# Which number of layers gives In2SeS (R3m) the minimum direct gap we want?

We want to know at which number of layers the minimum direct gap of In2SeS (R3m) comes to 0.9 eV, allowing 0.1 eV either way. PBE+D3 calculations in PySCF will tell us. For the geometry, we used structures that had already been relaxed with PBE+D3(BJ). In this exercise, calculations are limited to 1, 2, 3 and 4 layers.

Our first run is at 2 layers. The result is 1.2 eV.

The result is too high, but a single run cannot tell us which way to move. A second run at 3 layers gives 0.9 eV.

That meets the target of 0.9 eV within the tolerance, and the search ends.